# Finding a crystal with a chosen ionisation energy among sheets that contain hafnium

We search 8 sheets that contain hafnium for one with an ionisation energy of 9.0 eV, allowing 0.1 eV either way. Each candidate is calculated on its own, with rVV10 in the unnamed plane-wave code.

Each candidate's band gap is known from earlier calculations, as shown in this table:

```
candidate           form  band gap (eV)
Zr2Hf3SeS9  single layer           1.03
ZrHf2Se4S2  single layer           0.74
HfSn3S8         2 layers           0.75
HfSe2           4 layers           0.42
Hf2TiSe4S2  single layer           0.21
HfW2O8          2 layers           3.70
HfIn2Se3        2 layers           0.30
HfTiGe2Te8  single layer           0.46
```

For sheets that contain hafnium, a larger band gap mostly goes with a higher ionisation energy, as earlier results show. That helps us decide which candidate to try.

First we calculate ZrHf2Se4S2 and get an ionisation energy of 5.9 eV. That is too low, so next we try a crystal with a larger band gap: HfW2O8, whose band gap is 3.70 eV. It gives 9.0 eV. So this is the crystal we were looking for, and the search stops here after two runs.